## Finding the pressure that gives MnCdPb2O4 (P4/mmm) the volume per atom we want

For MnCdPb2O4 (P4/mmm), we look for the pressure that brings the volume per atom to 15.4 Å³, within 0.1 Å³. Each run uses PBE in VASP. The settings we can actually compute are 0, 4, 8 and 12 GPa, and that is the full list.

We begin with 0 GPa, which gives 16.5 Å³. Right now we are too high. Here the physics helps: pressure lowers the volume per atom. That points us to 8 GPa, which gives 14.8 Å³.

A straight line through our last two results says about 5.2 GPa. We pick 4 GPa, the setting nearest to it, and get 15.4 Å³. That falls inside the tolerance around the target, and we are done after three runs.

Here are all the runs we just went through, in the order we made them.

| pressure (GPa) | volume per atom (Å³) |
|---|---|
| 0 | 16.5 |
| 8 | 14.8 |
| 4 | 15.4 |